Task: find the pressure that gives LiF (rock salt) a minimum direct gap of 9.836 eV, within 0.060 eV. The answer comes from PBEsol calculations done in Quantum ESPRESSO. The available settings are 0, 3, 6 and 12 GPa, and no others can be run.

The first setting is 12 GPa, and it gives 10.379 eV. The result of the first run, taken at an end of the available settings, is too high. This leaves the settings on one side only. With 6 GPa, the calculation gives 9.812 eV. That lies within the tolerance around the target of 9.836 eV. The search stops here. If one interpolates between the runs, exactly 9.836 eV falls at about 6.25 GPa.